# Adjusting the biaxial strain in the (001) plane to obtain a given minimum optical phonon frequency in SiGeO4 (Cmmm)

This section describes how I searched for the biaxial strain in the (001) plane at which the minimum optical phonon frequency of SiGeO4 (Cmmm) equals 184 cm⁻¹ within 1 cm⁻¹, with calculations at the PBEsol level in the unnamed plane-wave code. Only -1.5, 0, +1.5 and +3 % can be used as settings.

I started at 0 %, which gives 179 cm⁻¹.

The first result lies below the target. To find out which way to go, I made a second run at +1.5 % and obtained 184 cm⁻¹.

This is within the tolerance of the target, so I stopped the search here.